This section identifies which of 9 crystals that contain arsenic has a band gap of 1.4 eV, within 0.1 eV. The band gap is calculated for one candidate at a time with PBE0@PBE in GPAW. The calculations start from structures that had already been relaxed with PBE.

The following table gives the known mean atomic mass of every candidate.

```
candidate          mean atomic mass (u)
K4ZnAsP (R3m)                        47
Ga3InAsP3 (Amm2)                     61
Ga3SbAsP (Cm)                        73
GaAsO4 (P3_121)                      35
Al4As3P (P-43m)                      45
GaAlAs2 (F-43m)                      62
Al2GaAs2P (I-4m2)                    51
AlGaIn2As2P2 (Pm)                    67
Ba2ZnBiAs (Ima2)                    125
```

Earlier calculations on crystals that contain arsenic indicate that mean atomic mass and band gap mostly move in opposite directions: a higher mean atomic mass usually accompanies a smaller band gap. The candidates are chosen accordingly.

Al2GaAs2P is taken first and gives 2.7 eV.

The value lies above the target. The search therefore moves to AlGaIn2As2P2, with a higher mean atomic mass of 67 u, and obtains 1.8 eV.

The last two results, taken on a straight line, point to a mean atomic mass of about 74 u. The closest remaining crystal, Ga3SbAsP with 73 u, gives 1.4 eV.

The result matches the target of 1.4 eV within the tolerance, so this is the crystal that was looked for.